**Screening of crystals of space group P-4m2 for a chosen minimum direct gap**

This section looks among 11 crystals of space group P-4m2 for one whose minimum direct gap lies within 0.1 eV of 2.1 eV. Each candidate was calculated in turn with LDA in Elk 10.4.9. The geometry of each crystal comes from a prior relaxation with r2SCAN. The mean atomic mass of each candidate is already known and is listed below.

| candidate | mean atomic mass (u) |
|---|---|
| Al2AsP | 39.96 |
| YGaN2 | 46.66 |
| GaInP2 | 61.62 |
| GaBAs2 | 57.59 |
| CdPbSe2 | 119.39 |
| GaAlP2 | 39.66 |
| Cd2TeSe | 107.85 |
| ScNbO4 | 33.64 |
| GaBN2 | 27.14 |
| Si3Ge | 39.22 |
| LaNbO4 | 49.30 |

Earlier results for crystals of space group P-4m2 show that those with a higher mean atomic mass mostly have a smaller minimum direct gap, and I used this to guide the choice.

I began with GaInP2, which gave 0.7 eV.

The value was too low. GaBN2 has a lower mean atomic mass (27.14 u) and gave 3.5 eV.

A straight line through the last two results put the target at a mean atomic mass of about 44.38 u. Of the remaining candidates, YGaN2 came nearest (46.66 u) and gave 1.7 eV.

From the last two results, a linear estimate pointed to a mean atomic mass of about 42.32 u. Among the remaining candidates, Al2AsP was closest, with 39.96 u, and its result was 1.4 eV.

Contrary to the rule, Al2AsP took the value further from the target, which shows that the mean atomic mass alone does not decide. To bring the value up, I chose ScNbO4, whose mean atomic mass is lower at 33.64 u. Its result was 2.1 eV.

With this result inside the tolerance, this crystal is the one sought, found after five runs.